For HgSbSeS2 (single layer) I look for the biaxial strain in its plane at which the band gap comes to 1.115 eV, within 0.008 eV, using PBEsol calculations in GPAW 26.7.0. I can only run the calculation at 0, +0.8, +1.6 and +3.2 %, so I will restrict the search to these settings.

The first run, at 0 %, gives 1.045 eV. Since the first run sat at the edge of the range and fell short, I can only move in one direction. I take +1.6 % and obtain 1.110 eV. The result lies within the tolerance of the target, so I am done after two runs.